# Matching a desired maximum zone-centre phonon frequency without LO shift within crystals of space group Fm-3m

Using MACE 0.3.16 at the MACE-MPA-0+D3(BJ) level, we calculate the maximum zone-centre phonon frequency without LO shift of 11 crystals of space group Fm-3m one at a time until a value of 794 cm⁻¹, within 5 cm⁻¹, is found. Earlier calculations provide the bulk modulus for every candidate, as summarised in the following table.

```
candidate  bulk modulus (GPa)
NaLiTa2O6               194.5
BaSrTi2O6               181.3
Ba2ZrPbO6               135.4
HfTiPb2O6               178.5
SrTi2PbO6               182.1
Ba2SnPbO6               129.2
BaSrHf2O6               167.8
Ca2TiSnO6               174.6
Sr2TiPbO6               143.3
BaZr2PbO6               162.6
Sr2SnPbO6               135.1
```

Previous results for crystals of space group Fm-3m reveal a positive correlation: those with a higher bulk modulus mostly exhibit a higher maximum zone-centre phonon frequency without LO shift. This informs the order of evaluation. We begin with BaSrHf2O6, for which the maximum zone-centre phonon frequency without LO shift is 815 cm⁻¹. The result is above the target, so BaZr2PbO6, with a lower bulk modulus of 162.6 GPa, is calculated next and gives 796 cm⁻¹. Agreement with 794 cm⁻¹ is achieved within the tolerance, identifying this crystal as the one sought.